LDA calculations in FLEUR MaX-R8.1, one candidate at a time, seek a net spin moment per atom of 0.47 μB (within 0.03 μB) among 9 crystals that contain palladium. The crystal structures were relaxed beforehand with PBEsol.

The density of states near the Fermi level of each candidate is known from earlier calculations:

```
candidate          DOS within 0.2 eV of the Fermi level (states/eV per atom)
MnNi6Pd (P4/mmm)                                                       1.643
Co3PdB2 (Fmm2)                                                         1.198
NiPd2Rh (Pmm2)                                                         1.920
Co3Ni2Pd3 (Pmm2)                                                       1.239
MnNiPdPt (Pmmm)                                                        1.096
Co2Pd (CdI2 type)                                                      0.878
Ni5Pd3 (P2/m)                                                          1.686
CoNiPd2 (P3m1)                                                         1.271
MnFePdPt (P4mm)                                                        0.865
```

For crystals that contain palladium, earlier results link a higher density of states near the Fermi level mostly to a smaller net spin moment per atom. The search uses this to choose candidates.

First candidate: CoNiPd2, giving 0.78 μB. This is too high, so a crystal with a higher density of states near the Fermi level comes next: MnNi6Pd, with 1.643 states/eV per atom. It gives 0.72 μB. The result is too high, so NiPd2Rh follows, with a higher density of states near the Fermi level of 1.920 states/eV per atom. It yields 0.22 μB. A straight line through the last two results puts the target at a density of states near the Fermi level of about 1.782 states/eV per atom. Of those left, Ni5Pd3 comes nearest (1.686 states/eV per atom) and gives 0.54 μB. Search ended without a match after four runs. From the results and the search rule, the wanted crystal should have a density of states near the Fermi level between 1.686 states/eV per atom and 1.920 states/eV per atom, but no untried candidate falls in that range. Closest result: Ni5Pd3, at 0.54 μB.